Which of these 11 crystals that contain tin has a maximum atomic spin moment of 2.8 μB, within 0.2 μB? We find out by calculating maximum atomic spin moment for one candidate after another with PBE+U in VASP 6.6.1. Let's start from what we have: the volume per atom of every candidate, known from earlier calculations.

| candidate | structure | volume per atom (Å³) |
|---|---|---|
| Ni4GeSnO8 | F-43m | 10.89 |
| CdNi3Sn4O12 | Im-3 | 11.80 |
| EuNb6Cd2Sn4 | P6/mmm | 22.15 |
| Rb2Mn3SnF12 | R-3m | 18.70 |
| V4Sn2O9F2 | C2/m | 12.66 |
| GdGaSn2 | I-42d | 26.02 |
| GdRu4Sn6 | I-42m | 21.55 |
| Eu5Sn2As6 | Pbam | 28.90 |
| Na2CoSnO4 | Pc | 15.24 |
| NiSnC2O6 | R-3 | 11.68 |
| LiGdSn | P6_3mc | 23.94 |

In crystals that contain tin, the trend from earlier results is that the maximum atomic spin moment is mostly larger where the volume per atom is larger. We'll let that guide the choice. We start with Eu5Sn2As6, and its maximum atomic spin moment comes out at 6.7 μB. Too high. Next is Rb2Mn3SnF12, whose volume per atom is smaller at 18.70 Å³, and it gives 4.7 μB. The value being too high, the search turns to Na2CoSnO4, which has a smaller volume per atom (15.24 Å³). Its calculated value is 2.7 μB. So this is the crystal we were looking for.